Search over biaxial strain in the (0001) plane for AlGa2PN2 (P3m1): the density should come to 4.337 g/cm³ within 0.010 g/cm³. Calculations: PBE, the unnamed code. The available settings are -1.5, -0.75, 0, +0.75 and +1.5 %, and no runs can be made at other values.

The first run, at 0 %, gives 4.427 g/cm³.

The value so far is too high. Since stretching a crystal usually lowers its density, the next setting is +1.5 %, which gives 4.333 g/cm³.

This is within the tolerance, so the search ends.